At which biaxial strain in the (001) plane does the mean nearest-neighbour distance of Pt2Mo (Immm) come to 2.696 Å, to within 0.003 Å? Calculations with MEAM in LAMMPS are used to answer this. Calculations are available only at the following settings: -1.2, 0, +1.2 and +2.4 %.

The initial setting is −1.2 %, and the corresponding result is 2.735 Å.

At the extreme setting used first, the value was too high. This leaves only the settings on one side to be tried. The run at +1.2 % gives 2.695 Å.

This is close enough to the target of 2.696 Å to satisfy the tolerance. The search therefore ends, having required two runs.

An interpolation between the calculated points places the exact value of 2.696 Å at roughly +1.14 %.